At what share of In replaced by Al does the density of InSb (zinc blende) come to 4.6 g/cm³, within 0.1 g/cm³? To answer this, we carried out r2SCAN calculations with VASP. The setting can take only the values 0, 25, 50, 75 and 100 %, and no other values were available for the calculations.

The first run, at 50 %, gives 5.0 g/cm³.

The result is too high, but with only one point the direction of change is unknown. A second run at 75 % gives 4.6 g/cm³.

This is within the tolerance of the target, and the search ends here.